## Setting the density of GeSn (R3m) by varying the biaxial strain in the (0001) plane

The density of GeSn (R3m) depends on the biaxial strain in the (0001) plane. Runs with GFN1-xTB in tblite 0.8.0 are used to find where it comes to 5.34 g/cm³, within 0.01 g/cm³. Runs can only be done at 0, +1, +2 and +3 %. Nothing in between is available.

The search begins at 0 %, with a result of 5.53 g/cm³.

The value so far is too high. Since stretching a crystal usually lowers its density, the next run moves to +1 %, which gives 5.47 g/cm³.

The linear estimate from the last two runs puts the target near +3.2 %. We run at +3 %, the closest setting, and obtain 5.34 g/cm³.

That is close enough to the target of 5.34 g/cm³, so the search stops here after three runs.